**Search among crystals that contain tellurium for a crystal with a set minimum direct gap**

Among 11 crystals that contain tellurium, a crystal with a minimum direct gap of 0.345 eV, within 0.030 eV, is sought. Candidates are calculated one after the other with vdW-DF-cx in Quantum ESPRESSO. Prior to these calculations, all structures were relaxed with rev-vdW-DF2.

The mean atomic mass of each candidate is already known and is listed below.

```
candidate           mean atomic mass (u)
PbBi4Te7 (P-3m1)                  161.36
Mo4Te7Se (P3m1)                   113.00
WMo3Te8 (P-6m2)                   124.37
W3MoTe8 (P-6m2)                   139.02
Pb4TeSe2S (Pm)                    143.30
GeBi4Te7 (P-3m1)                  150.15
SnBi2Sb2Te7 (P3m1)                139.45
Ge4TeSe2S (Pm)                     76.02
MoTe2 (P6_3/mmc)                  117.05
W4Te7Se (P3m1)                    142.29
PbBi2Sb2Te7 (P3m1)                146.82
```

Among crystals that contain tellurium, a higher mean atomic mass has mostly been found together with a smaller minimum direct gap in earlier results. The choice of the next candidate is guided by this.

1. A first calculation was made for Ge4TeSe2S, giving 0.750 eV.
2. Since the result was too high, Mo4Te7Se was chosen next for its higher mean atomic mass of 113.00 u. A value of 0.631 eV was obtained.
3. That is too high, so the next candidate should have a higher mean atomic mass: W3MoTe8, with a mean atomic mass of 139.02 u. It gives 0.885 eV.
4. The result for W3MoTe8 moved away from the target, against the rule of thumb, so the mean atomic mass is evidently not all that counts. The search was continued. Since the result was too high, PbBi4Te7 was chosen next for its higher mean atomic mass of 161.36 u. A value of 0.361 eV was obtained.

With this result, the crystal sought is identified, and the search is stopped.